### Searching crystals of two elements for a chosen longitudinal speed of sound

Here we look for a crystal with a longitudinal speed of sound of 5.8 km/s, within 0.1 km/s, among 11 crystals of two elements. One candidate at a time is calculated with PBEsol using VASP. Before we start, let's look at the mean nearest-neighbour distance of each candidate, as found in earlier calculations.

```
candidate  structure  mean nearest-neighbour distance (Å)
Ta2Cu         P4/mmm                                2.572
Pt2Si         I4/mmm                                2.463
TiO2            Pbcn                                1.871
ZrV3           Fm-3m                                2.690
TiRh7          Fm-3m                                2.679
Si5Ge          I-4m2                                2.362
WB          I4_1/amd                                2.098
PdPt          P4/mmm                                2.750
WSi          WC type                                2.509
CoS        rock salt                                2.297
Hf2Si         I4/mcm                                2.705
```

What do earlier results for crystals of two elements tell us? Mostly, a larger mean nearest-neighbour distance goes together with a lower longitudinal speed of sound, and we will let this guide the choice.

The first candidate is WB, and its longitudinal speed of sound comes out as 6.4 km/s.

Because the result is too high, we choose CoS, whose mean nearest-neighbour distance of 2.297 Å is larger. Its result is 6.1 km/s.

Next, we draw a straight line through the last two results. It meets the target near a mean nearest-neighbour distance of 2.496 Å, so we take WSi, the closest remaining candidate at 2.509 Å, and get 5.7 km/s.

This is the crystal we were looking for, so the search is finished.